### Finding the share of Y replaced by Ti at which Y3AlN4 (P-43m) reaches a target density

Which share of Y replaced by Ti gives Y3AlN4 (P-43m) a density of 4.53 g/cm³? We accept results within 0.03 g/cm³. The calculations use VASP with PBEsol. The available settings are 0, 33.3, 66.7 and 100 %. Runs at any other setting are not possible.

The first setting is 100 %. It gives 4.08 g/cm³.

We started at an extreme setting. The value there is too low. This leaves settings on one side only. Next comes 33.3 %, with a result of 4.51 g/cm³. This is close enough to 4.53 g/cm³. The search ends after two runs.